Dependence of the lattice parameter a of Ba2SrTi3O9 (Cmmm) on the share of Ti replaced by Hf

The question here is which share of Ti replaced by Hf gives Ba2SrTi3O9 (Cmmm) a lattice parameter a of 5.919 Å, within 0.010 Å. It is answered by a series of MACE-MPA-0 calculations in MACE. Calculations are available only at the settings 0, 33.3, 66.7 and 100 %.

The initial run is made at 33.3 % and gives 5.743 Å. The value is below the target, and one result alone does not indicate the direction to go. A second run at 66.7 % gives 5.827 Å. The value moved toward the target without reaching it. Continuing in the same direction, a run at 100 % gives 5.919 Å. That result is within the tolerance, and the search is complete after three runs.